Which of the crystals that contain nitrogen has the wanted Debye temperature

The question is which of these 13 crystals that contain nitrogen has a Debye temperature of 530.94 K, within 30.00 K. The Debye temperature is calculated with GFN1-xTB in tblite, one candidate at a time.

The volume per atom of each candidate is already known from earlier calculations:

```
candidate   structure  volume per atom (Å³)
ZrSi4GeN8         I-4                11.216
B3P2N            P3m1                10.002
B5As2N3          Imm2                 8.589
TiSi4GeN8         I-4                10.662
B4AsPN2            P1                10.210
B6P5N            P31m                10.778
AlB4N5            R3m                 6.935
HfSi5N8            Pm                12.030
B6As2PN3         P31m                 9.493
HfTi3C2N2        Pmm2                 9.918
ScGa5N6            R3                12.273
Al3Ga3As5N       Pmm2                20.702
GaB4N5            R3m                 6.978
```

The choice follows a trend seen in earlier results for crystals that contain nitrogen: those with a larger volume per atom mostly have a lower Debye temperature.

For B3P2N, the first candidate, the result is 1052.25 K.

Too high. The next candidate is ScGa5N6, whose volume per atom is larger at 12.273 Å³, and it gives 403.67 K.

A linear estimate from the last two points places the target near a volume per atom of 11.827 Å³. The nearest candidate left is HfSi5N8 (12.030 Å³), which gives 523.45 K.

That is within the tolerance, so this crystal is the one being looked for.